At which pressure does the lattice parameter c of BaSrTi2O6 (Pmm2) reach 3.90 Å, within 0.01 Å? This is answered here by calculations with PBEsol in VASP. The runs were limited to 0, 3, 6 and 9 GPa, and any answer has to be chosen from among these settings.

A first calculation at 0 GPa yields 3.97 Å.

Because pressure usually shortens the lattice parameters, a result that is too high tells us which side to search on. The next run uses 3 GPa and gives 3.93 Å.

The last two results, joined by a straight line, reach the target at about 5.3 GPa. Taking the nearest available setting, 6 GPa, gives 3.90 Å.

This is within the tolerance, so the search ends here.